At what shear strain between [100] and [001] does the mean nearest-neighbour distance of BaSrZr2O6 (P4/mmm) reach 2.244 Å, within 0.001 Å? Calculations with PBEsol in Quantum ESPRESSO answer this. Calculations can be done for 0, +1.8, +3.6 and +5.4 % and for no other setting.

Start at +1.8 %. This gives 2.247 Å. That is too high. One run does not show which way to go, so we try +5.4 %. This gives 2.240 Å.

A linear estimate from the last two points gives about +3.3 %. We run the closest available setting, +3.6 %, and get 2.244 Å. That is within the tolerance, so no further run is needed. Total: three runs.